# Screening crystals of space group P6_3mc that contain carbon by their elastic constant C11

We want a crystal with an elastic constant C11 of 125.62 GPa, give or take 6.00 GPa, from a set of 9 crystals of space group P6_3mc that contain carbon. Each candidate gets its own PBE calculation in GPAW.

We have the formation energy for all candidates from earlier calculations. They are listed here.

```
candidate  formation energy (eV/atom)
SiSnC2                           0.41
NbAlC2                           0.04
VGaC2                            0.42
MoSiC2                           0.29
NbTlC2                           0.80
SiC                             -0.25
NbGaC2                           0.31
TaGaC2                           0.28
Ge3C                             0.56
```

Earlier results for crystals of space group P6_3mc that contain carbon show that those with a higher formation energy mostly have a lower elastic constant C11. We use this to choose the next candidate.

We start with MoSiC2 and get 344.88 GPa. That is above the target. A crystal with a higher formation energy should help, so Ge3C (0.56 eV/atom) is next, giving 129.03 GPa. This crystal meets the target, and we stop.